## Setting the bulk modulus of ScAl3 (Cu3Au type): a search over pressure

ScAl3 (Cu3Au type): the pressure is sought at which the bulk modulus equals 99.6 GPa within 4.0 GPa. Runs use PBEsol in VASP. Runs are available only at 0, 5, 10, 15 and 20 GPa.

At 0 GPa the result is 91.8 GPa.
The first run used the setting at one end of the range, and its value came out too low. That leaves only the settings on one side, so 5 GPa is tried next. It gives 111.6 GPa.
The search ends without a match. Settings 0 GPa and 5 GPa are adjacent and bracket the target of 99.6 GPa. Neither result is within tolerance. Closest: 0 GPa, with 91.8 GPa. A straight line between them gives about 2.0 GPa.